Out of 9 films with (11-20) faces, which one has a surface energy of 1.096 J/m², within 0.070 J/m²? We calculate surface energy one candidate at a time with SevenNet-l3i5 in SevenNet 0.13.0. From earlier calculations we already know the mean nearest-neighbour distance for every candidate. The table lists them.

```
candidate         crystal structure   film  mean nearest-neighbour distance (Å)
Ca2BrN(11-20)                  R-3m  5.5 Å                               2.4806
Al5As3P2(11-20)                 R3m  8.0 Å                               2.4035
Ni2PtSi6(11-20)               P-3m1  7.9 Å                               2.3527
CrNi3(11-20)                  P-6m2  3.7 Å                               2.3575
PbClF(11-20)               P6_3/mmc  4.3 Å                               2.4757
AlGaO3(11-20)                   R3c  4.9 Å                               1.8452
Ga4As3P(11-20)                  R3m  8.0 Å                               2.4146
CrMo3C2N2(11-20)              P-6m2  4.2 Å                               2.0042
NaYS2(11-20)                   R-3m  3.9 Å                               2.6122
```

In films with (11-20) faces, the trend from earlier results is that the surface energy is mostly lower where the mean nearest-neighbour distance is larger. We'll let that guide the choice. Starting with PbClF(11-20), the result is 0.151 J/m². Since the result is below the target, we pick Ni2PtSi6(11-20) with its smaller mean nearest-neighbour distance of 2.3527 Å. That gives 1.050 J/m². So the search stops here: this crystal is the one, found after two runs.